### Control of the minimum direct gap of Pb5Te4S (I4/mmm) by the pressure

At which pressure does the minimum direct gap of Pb5Te4S (I4/mmm) reach 0.235 eV, within 0.010 eV? PBEsol calculations in SIESTA 5.4.2 answer this. Calculations are available only at the following settings: 0, 1.5, 3 and 4.5 GPa.

The run at 0 GPa comes first and gives 0.379 eV. Because the first setting lay at the limit of the range and the value came out too high, only one side is left to search. The run at 1.5 GPa gives 0.302 eV.

The last two runs, joined by a straight line, meet the target at about 2.8 GPa. The run at 3 GPa, the nearest available, gives 0.231 eV. With this value inside the tolerance, the search is complete after three runs.